**Finding the number of layers that gives SnS2 (CdI2 type) a chosen band gap**

The aim is to find the number of layers at which SnS2 (CdI2 type) has a band gap of 1.488 eV, within 0.010 eV. The runs use PBE+D3(BJ) in VASP. Runs can be made at 1, 2, 3 and 5 layers only.

A first calculation at 1 layer yields 1.570 eV. A result that is too high at an extreme setting leaves settings on one side only. The search therefore continued with 2 layers. This run gave 1.513 eV.

The step went in the right direction but fell short. At 3 layers, further along, the value is 1.484 eV. This is within the tolerance, and the search ended.